A target effective electron mass among crystals of space group I4/m that contain oxygen

The search covers 8 crystals of space group I4/m that contain oxygen. The target is an effective electron mass of 0.90 mₑ with a tolerance of 0.02 mₑ, and each candidate is calculated singly with r2SCAN+rVV10 in VASP. The geometries used here come from an earlier relaxation with PBEsol. The starting point is the minimum direct gap of each candidate, taken from earlier calculations. The table lists them.

| candidate | minimum direct gap (eV) |
|---|---|
| Ca2TiSnO6 | 3.6 |
| ZnGa2GeO6 | 0.7 |
| Sc2ZnGeO6 | 2.2 |
| TiSnPb2O6 | 2.7 |
| ZnIn2GeO6 | 0.5 |
| Lu2ScAlO6 | 4.1 |
| ZnAl2GeO6 | 1.5 |
| LaLu2AlO6 | 2.9 |

Earlier work on crystals of space group I4/m that contain oxygen links the minimum direct gap to the effective electron mass. Where the minimum direct gap is larger, the effective electron mass is mostly larger as well. This guides the selection. The first candidate is Ca2TiSnO6. Its effective electron mass comes out as 0.79 mₑ. The value falls short of the target, so the search moves to a larger minimum direct gap. The next candidate, Lu2ScAlO6, has 4.1 eV. It yields 0.89 mₑ. This crystal is therefore the one sought, and the search ends.